### Band gap among films that contain indium

Calculations with PBE in VASP, done one candidate at a time, are used to find which of 11 films that contain indium has a band gap of 0.812 eV within 0.060 eV. Each candidate's mean nearest-neighbour distance, taken from earlier calculations, is shown in the following table.

```
candidate           crystal structure                     film  mean nearest-neighbour distance (Å)
GaInN2(11-20)                       –   7 Å, Ga at the surface                                 1.95
Mg2In3Cd3(111)                      –  10 Å, In at the surface                                 3.12
In3SbP2(10-10)                      –  10 Å, Sb at the surface                                 2.80
Ga2In2AsPN2(11-20)                  –    8 Å, P at the surface                                 2.08
GaIn2Sb3(010)                    Imm2                   13.8 Å                                 2.76
NaInO2(10-10)                    R-3m                    5.7 Å                                 2.14
Ga2In3As5(100)                  I-4m2                    6.4 Å                                 2.58
Al3GaIn2N6(10-10)                P31m                    9.9 Å                                 1.92
InAgS2(110)                     I-42d                    6.3 Å                                 2.45
Al2InSb2As(010)                    Cm                    6.6 Å                                 2.58
GaIn2As3(11-20)                  P3m1                    4.3 Å                                 2.53
```

In earlier results for films that contain indium, crystals whose mean nearest-neighbour distance is larger mostly had a smaller band gap. The search follows this rule within the family. The search opens with In3SbP2(10-10), whose band gap comes out as 0.000 eV. Since the result falls short of the target, NaInO2(10-10) follows, its mean nearest-neighbour distance being smaller at 2.14 Å. The result is 0.686 eV. From a linear estimate the target lies near a mean nearest-neighbour distance of 2.02 Å. Among the candidates left, Ga2In2AsPN2(11-20) at 2.08 Å is closest. It returns 0.586 eV. Against expectation, the result for Ga2In2AsPN2(11-20) moves away from the target, so mean nearest-neighbour distance is not the only influence. With the result too low, Al3GaIn2N6(10-10) is chosen for its smaller mean nearest-neighbour distance of 1.92 Å. It returns 1.263 eV. On a straight line through the previous two results, the target falls at a mean nearest-neighbour distance of about 2.03 Å. Next is GaInN2(11-20) (1.95 Å), giving 0.804 eV. Here the crystal that was looked for is found, and no further candidates are needed.